Which of the crystals of three elements has the minimum direct gap I want?

Using GLLB-SC in GPAW 26.7.0, I searched 12 crystals of three elements for a minimum direct gap of 1.273 eV, within 0.090 eV, one calculation at a time. I used crystal structures that had already been relaxed with PBE+D3(BJ). The mean atomic mass is already known for all candidates, as listed here:

```
candidate  structure  mean atomic mass (u)
YScCl6            R3                    43
WMoSe4         P-6m2                    99
Sn2SeS3           Cm                    69
WMoS4          P-6m2                    68
W4SeS7            Pm                    87
Ca4AsI5       I4/mmm                    87
Hf5Se4S6        P3m1                    93
W4Se5S3           Cm                   102
Ga3Se2S           Cm                    67
WMoTe4         P-6m2                   132
Ga3InS4         P3m1                    57
Sn3SeS5           Cm                    66
```

In earlier results for crystals of three elements, a higher mean atomic mass is mostly paired with a smaller minimum direct gap. I used that pattern to decide which candidate to try.

First up is WMoS4, with a minimum direct gap of 1.849 eV.

The value is too high, so the next candidate has a higher mean atomic mass: Sn2SeS3, at 69 u, giving 1.675 eV.

The result is above the target, so I picked W4SeS7, whose mean atomic mass is higher at 87 u. It gives 1.769 eV.

Against the rule of thumb, the result for W4SeS7 drifted away from the target. The mean atomic mass alone does not decide, and I went on. Since the value is too high, I chose Hf5Se4S6, with a mean atomic mass of 93 u, which is higher. The result is 1.664 eV.

That is too high, so next comes a crystal with a higher mean atomic mass: W4Se5S3, with 102 u. It gives 1.695 eV.

The result for W4Se5S3 moved away from the target, against the rule of thumb, so the mean atomic mass is not all that counts. I carried on with the search. Since the value is too high, I chose WMoTe4, with a mean atomic mass of 132 u, which is higher. The result is 1.252 eV.

With this, the search is over: this crystal is the one I was after.